The goal is a minimum direct gap of 6.46 eV for HfO2 (P4_2/nmc), within 0.01 eV. We look for the biaxial strain in the (001) plane that gives it. The runs use mBJ in VASP 6.6.1. All structures had already been relaxed with PBE. The values here were calculated on those structures. Nothing between the listed points is computed. The available settings are -3, -2, -1 and 0 %.

The search begins at 0 %, which gives 6.38 eV.

At the extreme setting used first, the computed value is too low. The remaining settings lie on a single side, and -2 % is taken next. It gives 6.54 eV.

A linear estimate from the last two points puts the target near -1.0 %. We run at -1 %, the closest available setting. That gives 6.46 eV.

This is close enough to 6.46 eV. We are done, after three runs.

Here are all the runs from above, in the order they were made.

```
strain (%),minimum direct gap (eV)
0,6.38
-2,6.54
-1,6.46
```